Matching a set mean nearest-neighbour distance within a group of crystals that contain molybdenum

The task is to find a crystal among 10 crystals that contain molybdenum whose mean nearest-neighbour distance is 2.703 Å. A deviation of 0.030 Å is allowed. We calculate one candidate after another with PBE in VASP. Each candidate comes with a known mean atomic mass. Here are the values.

| candidate | mean atomic mass (u) |
|---|---|
| Al2Mo (I4_1/amd) | 50.0 |
| TaMoB4 (P-6m2) | 53.4 |
| LaCuMo2O6 (P4/mmm) | 49.0 |
| TaWMo (P3m1) | 153.6 |
| MnMoO4 (Cmmm) | 35.8 |
| Ti4Mo2BN (P-3m1) | 51.0 |
| Nb2NiWMo4 (P4/nmm) | 101.5 |
| Nb2MoSi6 (Immm) | 50.0 |
| MoPbO3 (cubic perovskite) | 70.2 |
| W5Mo3N8 (C2/m) | 82.4 |

Earlier results for crystals that contain molybdenum show a trend. Those with a higher mean atomic mass mostly have a larger mean nearest-neighbour distance. We use this to choose the next candidate.

1. We begin with Nb2MoSi6, which gives 2.654 Å.
2. The last result is too low. We therefore try TaMoB4, whose mean atomic mass of 53.4 u is higher. This gives 1.948 Å.
3. With TaMoB4, the result moved in the wrong direction. The rule of thumb failed here. Other factors besides the mean atomic mass must matter. The search goes on. We are below the target. Next is TaWMo, with a higher mean atomic mass of 153.6 u. Its result is 2.769 Å.
4. The last result is too high. We therefore try Nb2NiWMo4, whose mean atomic mass of 101.5 u is lower. This gives 2.717 Å.

The value agrees with 2.703 Å within the tolerance. So this crystal is the one we wanted.